We search 11 crystals that contain niobium for a formation energy of -0.4297 eV/atom, allowing 0.0500 eV/atom. The formation energy of each candidate is computed separately with PET-OMat-S in UPET 0.3.1.

For each candidate, the mean nearest-neighbour distance is known from earlier calculations and is shown below.

```
candidate    structure  mean nearest-neighbour distance (Å)
Zr2HfNb2N5        Immm                               2.2399
Ta2Nb3C5          C2/m                               2.2293
Hf2Nb3N5          R-3m                               2.2300
Ta2Nb3VN6         P3m1                               2.2040
ZrTi2NbSi4        Pmmm                               2.6284
Nb3Sn       Cu3Au type                               2.9972
NbWMoC3           Amm2                               2.2095
Nb3Al8            C2/m                               2.7277
TiTaNb2Ru4        Amm2                               2.6786
Nb3AlCuMo3        Pmm2                               2.5925
NbNiGe          P6_3mc                               2.4905
```

Earlier results for crystals that contain niobium show that those with a larger mean nearest-neighbour distance mostly have a higher formation energy. This guides the choice of candidates. First, Zr2HfNb2N5: the result is -1.4710 eV/atom. Too low. The next choice is Nb3Al8, whose mean nearest-neighbour distance of 2.7277 Å is larger, and its result is -0.3613 eV/atom. Linear estimate from the last two results: a mean nearest-neighbour distance of about 2.6976 Å. The nearest remaining candidate, TiTaNb2Ru4 at 2.6786 Å, gives -0.3478 eV/atom. TiTaNb2Ru4 did not follow the expected trend: its result lies further from the target. Other factors besides the mean nearest-neighbour distance matter, and the search continues. Since the value is above the target, we turn to Nb3AlCuMo3, with a smaller mean nearest-neighbour distance of 2.5925 Å. It returns -0.0228 eV/atom. Contrary to the rule of thumb, the result for Nb3AlCuMo3 is further from the target. So the mean nearest-neighbour distance does not fully determine the outcome. The search goes on. Since the value is above the target, we turn to NbNiGe, with a smaller mean nearest-neighbour distance of 2.4905 Å. It returns -0.4061 eV/atom. This crystal falls within the tolerance and is therefore the match. The search took five runs.